We search 8 crystals of space group P-3m1 for one with an effective hole mass of 0.173 mₑ within 0.040 mₑ, calculating the effective hole mass with PBE+D3 in CP2K 2026.2 for one candidate at a time. Earlier calculations report the band gap of all candidates, and the table below summarises these values.

| candidate | band gap (eV) |
|---|---|
| CaMg2N2 | 1.9 |
| Li2GaInO4 | 2.0 |
| CaMg2Sb2 | 0.8 |
| LiGaSe2 | 0.6 |
| Li2AuCl3 | 1.4 |
| In2SeS | 0.4 |
| GaInS2 | 0.9 |
| SrMg2N2 | 1.6 |

For crystals of space group P-3m1, earlier results link a larger band gap to a larger effective hole mass in most cases, which directs the search. The search begins with GaInS2, which yields 0.321 mₑ. Since the result is too high, the next candidate has a smaller band gap. For LiGaSe2 (0.6 eV), we obtain 0.406 mₑ. For LiGaSe2, the value departs from the target instead of approaching it, so band gap only partly guides the choice. We proceed with further candidates. Being above the target, this points to a crystal with a smaller band gap, and In2SeS, at 0.4 eV, yields 0.155 mₑ. With this result, the search finds the crystal that matches the target of 0.173 mₑ.